Question: at which pressure does the shortest interatomic distance of LaFeAsO (P4/nmm) reach 2.275 Å, within 0.002 Å? Answered by calculations with PBEsol in the unnamed code. Restriction: the setting is limited to -2, -1, 0, 0.3, 0.7, 1.5, 3, 5, 7.5 and 10 GPa.

First run, at 0 GPa: 2.307 Å.
It is known that pressure usually brings the atoms closer together. With the value too high, the search moves to 0.7 GPa, which gives 2.304 Å.
Estimate (straight line, last two runs): 7.47 GPa. Available setting closest to it: 7.5 GPa, with 2.282 Å.
A straight line through the last two runs reaches the target at about 9.66 GPa. The nearest available setting is 10 GPa, which gives 2.275 Å.
The target is 2.275 Å, and this result is within the tolerance. Total: four runs.

The runs, in order of execution:

```
pressure (GPa)  shortest distance (Å)
0                               2.307
0.7                             2.304
7.5                             2.282
10                              2.275
```